Which of 12 crystals of space group R-3m has an effective electron mass of 0.501 mₑ within 0.010 mₑ? Candidates calculated in turn with r2SCAN using VASP. Earlier calculations give the following minimum direct gap for the candidates.

| candidate | minimum direct gap (eV) |
|---|---|
| LuAl2CNO | 1.625 |
| KYSe2 | 3.179 |
| B6O | 2.100 |
| MgSn3C4N8 | 2.167 |
| Na3Ag3As2 | 0.778 |
| Li4CdP2 | 1.741 |
| Zn2AlIn3O8 | 2.288 |
| CsPt2Te3 | 0.842 |
| NaPt2S3 | 1.213 |
| ZrGe5N8 | 1.252 |
| Rb2PbSeSO6 | 3.725 |
| TlBiSe2 | 0.465 |

Among crystals of space group R-3m, those with a larger minimum direct gap have mostly had a larger effective electron mass in earlier results, so the search uses minimum direct gap as a guide.

1. Run 1, NaPt2S3: effective electron mass 0.426 mₑ.
2. To bring the result up, Li4CdP2 is calculated next, with a larger minimum direct gap of 1.741 eV. It gives 0.505 mₑ.

That meets the target of 0.501 mₑ, so this crystal is the one looked for. Stopped after two runs.